The question addressed is which biaxial strain in the (110) plane brings the volume per atom of CsScBr2Cl (P4/mmm) to 29.273 Å³, within 0.040 Å³. Answers are obtained from PBEsol calculations carried out in Quantum ESPRESSO. Within this study, a crystal can be evaluated at 0, +0.75, +1.5 and +2.25 % only.

A first calculation is made at 0 % and returns 29.035 Å³. So far the value is too low. It is known that stretching a crystal usually gives it more volume. The search therefore moves to +0.75 %, and the result is 29.284 Å³. The result lies within the tolerance, so the search is concluded.